Goal: a volume per atom of 24.5 Å³ for Ga2Se3 (Cc), within 0.3 Å³, by choice of share of Se replaced by Te. The runs are done with PBEsol in GPAW. The calculations can be set up for the following settings and no others: 0, 33.3, 66.7, 83.3 and 100 %.

At 66.7 %, the first calculation yields 28.8 Å³.

The result exceeds the target. A second run at 0 % is needed to see the trend, and it yields 24.5 Å³. This falls within the tolerance. The search is complete after two runs.